This entry tracks a search over uniaxial strain along z for BAs (zinc blende). The target is a volume per atom of 13.98 Å³ within 0.03 Å³, and each run uses PBE in the unnamed plane-wave code. Runs can be done at -3, -2.5, -2, 0, +0.5, +1, +1.5, +2, +2.5 and +3 % only.

Run 1, at 0 %, comes out at 13.90 Å³. Because stretching a crystal usually gives it more volume, a value that is too low means stepping toward +2 %. Result: 14.18 Å³. The target should fall at about +0.57 %, going by a straight line through the last two runs. +0.5 % is the nearest available choice and gives 13.97 Å³. This meets the tolerance. Search finished.